# Matching a target volume per atom within a set of crystals that contain niobium

We searched 8 crystals that contain niobium for a volume per atom of 17.8 Å³ (within 0.1 Å³). The volume per atom of each candidate was computed in turn with PET-OMat-S in UPET 0.3.1.

The mean atomic mass is already known for every candidate and is listed below.

| candidate | mean atomic mass (u) |
|---|---|
| NbPS (Immm) | 51.98 |
| Nb3Co4Ag (R-3m) | 77.79 |
| ZrNbPb2O6 (P4/mmm) | 69.45 |
| NbWMo2 (Cmm2) | 117.16 |
| Ta2Nb3Mo (P-3m1) | 122.76 |
| TaNb5N6 (P-62m) | 60.79 |
| Nb3Si (Pm-3n) | 76.70 |
| NbCr2Ga (Ama2) | 66.66 |

Among crystals that contain niobium, a higher mean atomic mass has mostly gone together with a larger volume per atom in earlier results. This trend guides which candidate we try next.

We begin with Nb3Co4Ag, whose volume per atom comes out at 14.3 Å³. To bring the result up, we pick a crystal with a higher mean atomic mass, namely NbWMo2 (117.16 u), and obtain 16.4 Å³. This is too low, so we turn to a crystal with a higher mean atomic mass: Ta2Nb3Mo, whose mean atomic mass is 122.76 u. It gives 17.8 Å³. This is close enough to 17.8 Å³ to satisfy the tolerance, and we take this crystal as the result.